Which biaxial strain in the (001) plane gives BaZrTe6 (Amm2) the mean nearest-neighbour distance we want?

Using PBE+D3(BJ) in the unnamed plane-wave code, I look for the biaxial strain in the (001) plane at which the mean nearest-neighbour distance of BaZrTe6 (Amm2) equals 3.11 Å, within 0.01 Å. I can only run the calculations at -3, -1.5, 0, +1.5 and +3 %, so the answer must be picked from these settings.

At 0 %, the first result is 3.08 Å. The current result is too low. I use the fact that stretching a crystal usually moves its atoms apart to choose the side, and run +1.5 %. The result is 3.11 Å. The result lies within the tolerance, so I am done after two runs.